Given 11 crystals that contain selenium, we look for one whose maximum zone-centre phonon frequency without LO shift equals 337 cm⁻¹ within 5 cm⁻¹, calculating candidates one by one with PBE+D3(BJ) in the unnamed plane-wave code. From earlier calculations, the candidates have the following bulk modulus:

```
candidate,structure,bulk modulus (GPa)
Nb2Mo2TeSe7,P3m1,52.67
HfPt3Se8,C2/m,39.83
WMoTe2Se2,P-6m2,53.24
Al4TeSe2S,P3m1,30.33
Zr2Se3S,P-3m1,41.15
GaInTeSe,P-6m2,26.80
In2SeS,P-3m1,28.45
In4Se3S,P3m1,27.49
InSe,R3m,27.14
Ga4Te2SeS,P3m1,29.80
ZrPtSe2S2,P2/m,38.76
```

The choice is guided by a trend seen in earlier results for crystals that contain selenium: a higher bulk modulus mostly comes with a higher maximum zone-centre phonon frequency without LO shift.

A first calculation, for In4Se3S, yields a maximum zone-centre phonon frequency without LO shift of 259 cm⁻¹. The result is below target, so a higher bulk modulus is called for. ZrPtSe2S2 has 38.76 GPa and comes out at 310 cm⁻¹. The result falls short of the target. We therefore choose Zr2Se3S, whose bulk modulus is higher (41.15 GPa), and obtain 320 cm⁻¹. This is too low, so a crystal with a higher bulk modulus is tried next: Nb2Mo2TeSe7, whose bulk modulus is 52.67 GPa. It gives 336 cm⁻¹. Nb2Mo2TeSe7 meets the target with 336 cm⁻¹. The search took four runs.